Among 16 crystals of two elements, the crystal with a density of 3.15 g/cm³, within 0.30 g/cm³, was searched for by calculating candidates individually with revPBE in the unnamed code.

For each candidate the mean atomic mass is already available, and the values are listed below.

| candidate | mean atomic mass (u) |
|---|---|
| PbTe (CsCl type) | 167 |
| GaSb (zinc blende) | 96 |
| ScAl3 (Cu3Au type) | 31 |
| NbPd2 (Immm) | 102 |
| CdO (rock salt) | 64 |
| CdSe (zinc blende) | 96 |
| CO2 (I-42d) | 15 |
| InSb (zinc blende) | 118 |
| LiHg (CsCl type) | 104 |
| BeSe (zinc blende) | 44 |
| AlAs (zinc blende) | 51 |
| Cd2C (antifluorite) | 79 |
| MgS (rock salt) | 28 |
| TiH (rock salt) | 24 |
| AlP (zinc blende) | 29 |
| WC (rock salt) | 98 |

Among crystals of two elements, earlier results show that a higher mean atomic mass generally goes with a higher density. This trend guided the choice of candidates.

We began with LiHg, for which the density was calculated to be 8.71 g/cm³. Since the value was too high, ScAl3 was calculated next, its mean atomic mass of 31 u being lower. The result was 2.97 g/cm³. The search therefore converged on ScAl3, which gave 2.97 g/cm³, after two runs.